We want to find, among 13 crystals that contain cadmium, a crystal whose formation energy is −0.5512 eV/atom, allowing 0.0800 eV/atom. The formation energy is calculated for one candidate after another with MACE-MPA-0 in MACE 0.3.16. From earlier calculations we already know the volume per atom of every candidate. They are collected here.

```
candidate	structure	volume per atom (Å³)
Cd2Pb3SeS4	R3m	25.0
MgCdSeS	R3m	26.6
In4CdAs4Te	R3m	31.0
CdHg4TeS4	R3m	28.8
MnCdAsI	P3m1	26.3
ZnAl3GaCdO8	R3m	10.5
ZnCd5O6	Cm	15.3
CdSnH2O4	Pm	10.6
Zn2CdSnO4	P3m1	14.8
CdTiO3	cubic perovskite	11.8
Cd3HgSe2S2	P3m1	28.4
Cd5SeS4	Cm	27.0
Li4CdRh2Pb	R3m	16.3
```

Earlier results for crystals that contain cadmium show that those with a larger volume per atom mostly have a higher formation energy, and this guides the choice.

1. The first candidate is Zn2CdSnO4, and its formation energy comes out as −1.2929 eV/atom.
2. Too low. The next candidate, MnCdAsI, has a larger volume per atom of 26.3 Å³ and gives −0.1217 eV/atom.
3. That is too high, so we turn to a crystal with a smaller volume per atom: Cd2Pb3SeS4, whose volume per atom is 25.0 Å³. It gives −0.5198 eV/atom.

This is the crystal we were looking for, and the search ends here.